We want to find the thickness of a hydrogen-capped film with (110) faces at which C (diamond) has a minimum direct gap of 2.489 eV, give or take 0.030 eV. The runs use r2SCAN+rVV10 in VASP. The structures used here were relaxed beforehand with PBE. Calculations are possible at 3.8, 6.3, 8.8 and 11.4 Å, and at no other settings.

Our first setting is 11.4 Å, which gives 2.412 eV.

With the first run at the end of the range already too low, every remaining candidate lies on one side. The workflow picks 8.8 Å and obtains 2.480 eV. Since the value is within the tolerance, the workflow stops at this point.